Calculations with PW91 in SIESTA 5.4.2 serve to find the biaxial strain in its plane that brings the film height of InS (single layer) to 3.21 Å, to within 0.01 Å. Calculations are available only at -1, -0.5, 0, +0.5 and +1 %, so the answer must be chosen from these settings.

At 0 %, the starting point, the result is 3.17 Å. The value is too low so far, and the direction of change is not yet known, so +1 % is tried next. The result is 3.12 Å. From a linear estimate based on the last two runs, the target should lie near -0.80 %. The run at -1 %, the nearest available setting, gives 3.21 Å. This meets the target of 3.21 Å within the tolerance, and no further runs are needed.